## Tuning the minimum direct gap of WSb2O6 (Aea2) by biaxial strain in the (010) plane

This study addressed the biaxial strain in the (010) plane required for a minimum direct gap of 2.0 eV in WSb2O6 (Aea2), within 0.1 eV. The minimum direct gap was calculated with PBEsol using VASP. Only the settings 0, +1.5, +3 and +4.5 % were available for the calculations.

The first run, at 0 %, gave 1.2 eV. With the first result too low at an end of the available range, all remaining candidates lay on a single side. +1.5 % was tried next and gave 1.4 eV. The previous step moved toward the target without reaching it. A run further along, at +3 %, yielded 1.7 eV. A linear estimate based on the last two runs gave about +4.5 %, and the next calculation was made at the nearest setting, +4.5 %. It gave 2.0 eV. This met the target of 2.0 eV within the tolerance, completing the search after four runs.